Among 12 crystals that contain copper, one is sought with a formation energy of -0.813 eV/atom, within 0.070 eV/atom. Since each formation energy must be calculated with PBEsol in ABINIT, the candidates are taken one by one.

The following table gives the known mean atomic mass of every candidate.

| candidate | mean atomic mass (u) |
|---|---|
| ScCuGe (P-62m) | 60 |
| BeCuSn2As4 (I-4) | 76 |
| AlCu (P4/nmm) | 45 |
| CuPt (WC type) | 129 |
| ScInCu2O4 (P-3m1) | 44 |
| MgZnGaCuS4 (I-4) | 44 |
| ZnCuO2 (R-3m) | 40 |
| Cu2AgBr3 (I-4m2) | 79 |
| AlInCu2S4 (I-4) | 50 |
| Al2CuRh (Heusler) | 55 |
| Sc2InCuO4 (P-6m2) | 42 |
| TaAl6Cu (P4/mmm) | 51 |

In earlier results for crystals that contain copper, the mean atomic mass and the formation energy mostly rise together: a higher mean atomic mass goes with a higher formation energy. This is used to select the next candidate.

The calculation for Al2CuRh, the first candidate, yields -0.631 eV/atom.

Too high. We move to a lower mean atomic mass and take AlInCu2S4, whose mean atomic mass is 50 u. The result is -0.672 eV/atom.

The result exceeds the target. The next candidate therefore has a lower mean atomic mass: AlCu (45 u), which gives -0.148 eV/atom.

This departs from the rule of thumb: AlCu lies further from the target. The mean atomic mass is thus not the only factor, and the search proceeds. Since the value lies above the target, ZnCuO2 follows, with its lower mean atomic mass of 40 u. It yields -0.844 eV/atom.

This agrees with the target of -0.813 eV/atom within the tolerance, which identifies the crystal sought after four runs.